At which pressure does the change in volume per atom of MoB2 (P6/mmm) come to −2.881 %, within 0.200 %? I tried to answer this with PBEsol calculations in VASP. Only the following settings could be computed: 5, 10, 15 and 20 GPa.

I began with 5 GPa, which gives −1.493 %. At the edge of the available range, the first setting gives a value above the target. The search is thus restricted to one side. Setting 10 GPa is tried next and yields −2.890 %. That is close enough to the target of −2.881 %, so the search ends after two runs.